## Finding the right biaxial strain in the (100) plane for a chosen mean nearest-neighbour distance in KLiHI (P4mm)

Calculations with PET-MAD-S 1.6, run in UPET, are used here to find the biaxial strain in the (100) plane that brings the mean nearest-neighbour distance of KLiHI (P4mm) to 2.3853 Å within 0.0030 Å. Here the choice is restricted: a run can be set up at -1.5, 0, +1.5 and +3 %, but nowhere else.

The first run, at 0 %, gives 2.3927 Å. It is well established that stretching a crystal usually moves its atoms apart. Given that the current value is too high, -1.5 % is the natural next choice, and it yields 2.3781 Å. Here the search comes up empty. Results for the neighbouring settings -1.5 % and 0 % enclose the target of 2.3853 Å, but both miss the tolerance. Closest is -1.5 %, at 2.3781 Å, and a straight line between the two results meets the target near -0.8 %.